The question here is what biaxial strain in the (0001) plane brings the strain normal to the plane of Ti (hcp) to -0.41 %, within 0.08 %. Runs with PBE in VASP are used to find it. The data set contains runs for -1, -0.5, +0.5 and +1 %, and for no other settings.

A first run is made at -0.5 %. It gives 0.43 %. We know that a crystal that is stretched in a plane usually gets thinner across it. With the value so far too high, the next run is placed at +1 %. It gives -0.86 %.

The last two runs define a straight line that meets the target at about +0.48 %. The nearest setting available is +0.5 %, where the calculation gives -0.43 %. Since this falls within the tolerance, the search is complete.